For KNiF3 (cubic perovskite), the share of Ni replaced by Mg giving a density of 3.18 g/cm³, with a tolerance of 0.04 g/cm³, was searched for. The calculations were carried out at the r2SCAN level using VASP. The accessible settings are restricted to 0, 25, 50, 75 and 100 %, and no runs are possible at any other value.

The starting point was 25 %, for which 3.80 g/cm³ was found. With the value above the target and only one run available, a second point was required. At 0 %, 4.00 g/cm³ was obtained. The last step went in the wrong direction. The next run was therefore made on the other side, at 50 %, and gave 3.61 g/cm³. The target was approached but not reached. The setting was therefore advanced to 75 %, which gave 3.40 g/cm³. The previous change proved too small. Proceeding in the same direction, a run at 100 % was carried out and yielded 3.19 g/cm³. The tolerance is met, and the search is concluded with five runs in total.